Our goal here: a strain normal to the plane of -0.9 % for In4SeSO4 (P-6m2), within 0.1 %, by choosing the right biaxial strain in the (0001) plane. All runs are done with PBEsol in Quantum ESPRESSO. The settings we are able to run are -1, -0.5, +0.5 and +1 %, and no others.

Our starting point is -0.5 %, with a result of 0.5 %. We know that a crystal that is stretched in a plane usually gets thinner across it. With the current value too high, that points towards +0.5 %, and the run there gives -0.5 %. A linear estimate from the last two runs points to about +0.90 %. We take +1 %, the closest available setting, and get -0.9 %. The result lies within the tolerance, which completes the search.